This search looks for the strain along [0001] under uniaxial stress that brings the volume per atom of ErSc (WC type) to 26.03 Å³ within 0.03 Å³. All runs use PBEsol in VASP 6.6.1. Runs are possible at -1.5, -0.75, 0, +0.75 and +1.5 % only, so the answer has to be one of these settings.

A first run is made at 0 % and gives 26.31 Å³. With the value too high, the choice of the next setting follows from the fact that stretching a crystal usually gives it more volume. It is -1.5 %, with a result of 26.05 Å³. This is within the tolerance, and the search ends after two runs.